Calculations with WC in SIESTA 5.4.2 were run to find the biaxial strain in the (0001) plane that brought the volume per atom of NbMoCN (R3m) to 10.37 Å³ within 0.02 Å³. Only the settings -3, -2, -1 and 0 % were available for runs.

A first calculation at 0 % returned 10.71 Å³. Because stretching a crystal usually gives it more volume, and because the value so far was too high, the search continued with -2 %. This run gave 10.49 Å³. The last two runs, joined by a straight line, indicated about -3.1 %. At -3 %, the closest available, the result was 10.37 Å³. The result met the target of 10.37 Å³ within the tolerance, so no further runs were made.